This entry tracks a search over strain along [100] under uniaxial stress for TaW (Amm2). The target is a mean nearest-neighbour distance of 2.766 Å within 0.001 Å, and each run uses PBE in VASP 6.6.1. Runs can be done at -2.4, -1.2, 0, +1.2 and +2.4 % only.

A first run is made at 0 % and gives 2.761 Å.

Current result is too low, and stretching a crystal usually moves its atoms apart. That points to +2.4 %, which comes out at 2.772 Å.

Drawing a straight line through the two latest results puts the target at about +1.1 %, so +1.2 % is used as the nearest available setting. Result: 2.766 Å.

This meets the tolerance. Search finished.

Every run mentioned above appears in the table below, in run order.

```json
[
  {"strain (%)": 0, "mean nearest-neighbour distance (Å)": 2.761},
  {"strain (%)": 2.4, "mean nearest-neighbour distance (Å)": 2.772},
  {"strain (%)": 1.2, "mean nearest-neighbour distance (Å)": 2.766}
]
```